Among 13 crystals of space group P2_1/m, we look for one with a longitudinal speed of sound of 5.1 km/s, within 0.2 km/s. The longitudinal speed of sound is calculated for one candidate at a time with MACE-MPA-0 in MACE 0.3.16. The following table shows the mean atomic mass of each candidate, a property available before the search begins.

```
candidate    mean atomic mass (u)
Ni2SiGe                     54.53
ZrHfCoP                     89.91
Ta3NbC2                    109.96
CrNi6Mo                     62.51
PdPtSi2                     89.42
Si2SnN4                     32.99
TiTaSi2                     71.25
Pt2SiGe                    122.72
Pd2SiGe                     78.39
CdPb3Te2Se2                143.39
MnMoS3                      49.41
Y2Si2O7                     31.45
CoNiB2                      34.81
```

In earlier results for crystals of space group P2_1/m, the mean atomic mass and the longitudinal speed of sound have mostly moved in opposite directions, so that a higher mean atomic mass meant a lower longitudinal speed of sound. The search follows this trend.

First in line is TiTaSi2, with a result of 6.1 km/s. The result is above the target. Turning to a crystal with a higher mean atomic mass, we pick ZrHfCoP (89.91 u) and get 5.0 km/s. This result is within the tolerance, and so this crystal is the answer to the search.